Which of the crystals of space group R-3m that contain tellurium has the wanted elastic constant C12

Question: which of 11 crystals of space group R-3m that contain tellurium has an elastic constant C12 of 18.38 GPa, within 1.00 GPa? Method: PET-OMat-S in UPET, one candidate per run.

Earlier calculations give the formation energy of each candidate. They are listed below.

| candidate | formation energy (eV/atom) |
|---|---|
| LiYTe2 | -1.321 |
| Sc2TeSe | -1.366 |
| GeBi2Te2Se2 | -0.048 |
| TlBiTe2 | -0.308 |
| ZnPbTe2 | -0.277 |
| In2Co3Te2 | 0.026 |
| InCuTe2 | -0.131 |
| Pb2TeSe | -0.487 |
| HgPb3Te4 | -0.292 |
| CoNiTe2 | 0.063 |
| CdNiTe2 | -0.160 |

Earlier results for crystals of space group R-3m that contain tellurium show that a higher formation energy mostly goes with a higher elastic constant C12. This guides the choice of candidates.

InCuTe2 is calculated first. It gives 49.08 GPa. The result is above the target. The next candidate should have a lower formation energy. LiYTe2, at -1.321 eV/atom, gives 18.90 GPa. The search ends with this crystal, after two runs. Its result is within the tolerance.